Screening crystals that contain nitrogen for a wanted value of the band gap

Which of 15 crystals that contain nitrogen has a band gap of 1.626 eV, within 0.090 eV? The band gap is calculated for one candidate at a time with LDA in SIESTA 5.4.2. Lattice and atomic positions were taken from an earlier relaxation carried out with rev-vdW-DF2.

The following table lists the candidates with their mean atomic mass, which is known beforehand.

```
candidate	structure	mean atomic mass (u)
GaB5As3N3	P-6m2	32.5
B2SbN3	C2/m	30.9
AlGaB2N4	Pmm2	21.8
B6PN5	R32	13.8
Al2B4Sb3N3	P3m1	42.0
AlIn3B2N6	Amm2	39.8
B5SbN6	Cm	21.7
Ga3Sb2N	Immm	77.8
AlB3PN3	Imm2	16.6
ScBN2	P-3m1	20.9
ScB2N3	C2/m	18.1
In3Sb2N	Immm	100.3
Ga3InSbN3	P3m1	61.0
B3SbN4	Pmm2	26.3
AlB5P2N4	P3m1	16.6
```

In earlier results for crystals that contain nitrogen, those with a higher mean atomic mass mostly had a smaller band gap. This trend is used to decide which candidate to try next.

1. AlB5P2N4 is calculated first, and its band gap is 0.732 eV.
2. The result lies below the target, which points to a lower mean atomic mass. The next candidate is B6PN5, with 13.8 u, and it gives 1.643 eV.

The search stops at B6PN5, whose value of 1.643 eV is close enough to 1.626 eV. It took two runs.